The task is to find the biaxial strain in the (001) plane at which FeS (P4/nmm) has a Fermi velocity of 3.061 ×10⁵ m/s, within 0.010 ×10⁵ m/s. The runs use LDA in SIESTA 5.4.2. Runs can be made only at -0.8, 0, +0.8 and +1.6 %. Settings in between cannot be run.

At 0 %, the first run gives 3.156 ×10⁵ m/s. A second run is needed to find the direction, since the value is too high. At +0.8 % it gives 3.067 ×10⁵ m/s. The target was 3.061 ×10⁵ m/s. This result is within the tolerance, so the search ends.